### Search among crystals of space group Pmm2 for a wanted minimum optical phonon frequency

Among 14 crystals of space group Pmm2, we looked for a crystal with a minimum optical phonon frequency of 151 cm⁻¹, within 5 cm⁻¹. Each candidate was calculated separately with PET-OMat-S in UPET 0.3.1.

The table below gives the bulk modulus for each candidate, taken from calculations made earlier.

| candidate | bulk modulus (GPa) |
|---|---|
| Ge2SnAs | 61.85 |
| CaMgAsI | 22.81 |
| AlGa3P3N | 90.50 |
| MnFeCoNi5 | 173.86 |
| Ti3Zn | 100.77 |
| Zn3Pt3Sn2 | 91.11 |
| Ga3In2TlSb6 | 37.91 |
| Ni3Cu3Sb2 | 132.14 |
| ZrHfNb2O8 | 162.24 |
| Ti5Ta3Si8 | 132.98 |
| MgHgTeSe | 37.94 |
| ZrVN2 | 260.92 |
| Cu2AgRh | 138.15 |
| CoCu5AgPt | 147.31 |

For crystals of space group Pmm2, earlier results had shown that the bulk modulus and the minimum optical phonon frequency mostly rose together, with a higher bulk modulus giving a higher minimum optical phonon frequency. We relied on this when choosing.

First, ZrHfNb2O8 was calculated, giving a minimum optical phonon frequency of 86 cm⁻¹. That was too low, so a crystal with a higher bulk modulus came next: ZrVN2, whose bulk modulus was 260.92 GPa. It gave 222 cm⁻¹. With the result too high, we chose MnFeCoNi5, whose bulk modulus of 173.86 GPa was lower. Its calculation gave 152 cm⁻¹. This was the crystal we had been looking for, and the search ended there.